We search 12 crystals that contain silicon for a maximum zone-centre phonon frequency without LO shift of 600 cm⁻¹, allowing 20 cm⁻¹. One candidate at a time is calculated with PBE in CP2K.

Table: mean nearest-neighbour distance for each candidate, taken from earlier calculations.

```
candidate	mean nearest-neighbour distance (Å)
ZrSiCN (P4/mmm)	2.174
VRuSi2 (P4/mmm)	2.558
CoPtSi (half-Heusler)	2.428
Si2GeSnO8 (Immm)	1.845
LaYSi2O7 (C2)	1.767
Si5Sn3 (Pm)	2.457
PdPtSi (P-62m)	2.462
Si4GeC (P3m1)	2.188
PtSi (P4/nmm)	2.441
SiGe (P2_1/m)	2.396
ZnSiN2 (P-6m2)	1.935
NiPdSi4 (R-3m)	2.390
```

Among crystals that contain silicon, a larger mean nearest-neighbour distance mostly goes with a lower maximum zone-centre phonon frequency without LO shift, as earlier results show. The search uses this to pick candidates. The first candidate is PdPtSi, with a maximum zone-centre phonon frequency without LO shift of 375 cm⁻¹. The value falls short of the target. A crystal with a smaller mean nearest-neighbour distance is next, ZrSiCN with 2.174 Å, and it gives 593 cm⁻¹. This is the crystal sought. It was found after two runs.